MgO (rock salt): finding the pressure that gives the wanted maximum zone-centre phonon frequency without LO shift

At which pressure does the maximum zone-centre phonon frequency without LO shift of MgO (rock salt) come to 411.08 cm⁻¹, within 3.00 cm⁻¹? We run PBEsol calculations in Quantum ESPRESSO to find out. We restrict the search to 0, 3, 6 and 12 GPa, since the setup allows runs at these settings only.

At 6 GPa, the first calculation yields 425.13 cm⁻¹. Since the value is too high and one point gives no direction, we make a second run at 12 GPa. It yields 454.12 cm⁻¹.

A linear estimate from the last two runs puts the target near 3.1 GPa. We run the nearest available setting, 3 GPa, and get 409.44 cm⁻¹. The result matches 411.08 cm⁻¹ within the tolerance, and the search stops after three runs.